The question for this part of the work was at what biaxial strain in the (0001) plane the strain normal to the plane of Ti4CN3 (R-3m) comes to -1.825 %, within 0.200 %. We answered it with PBEsol calculations in VASP 6.6.1. The calculations could only be carried out at -3, -1.5, +1.5 and +3 %, so the answer has to be read from these settings.

The first run, at +1.5 %, gave -0.939 %. Since a crystal that is stretched in a plane usually gets thinner across it, and the value found so far was too high, the search shifted to +3 %, where the result was -1.863 %. The result matches the target of -1.825 % within the tolerance, and with two runs made the search was finished. The runs suggest, by interpolation, that the precise value of -1.825 % would be obtained at around +2.94 %.